The aim is to find the strain along [0001] under uniaxial stress at which the density of AlGaBi2 (P3m1) reaches 6.77 g/cm³, within 0.01 g/cm³. Calculations with PBEsol in VASP answer this. Only the settings -4.5, -3, -1.5 and 0 % were available for the runs.

At 0 %, the calculation yields 6.71 g/cm³. The value obtained so far is too low. Since stretching a crystal usually lowers its density, the search moves to −1.5 %. This run gives 6.77 g/cm³. The tolerance is met, and the search stops after two runs.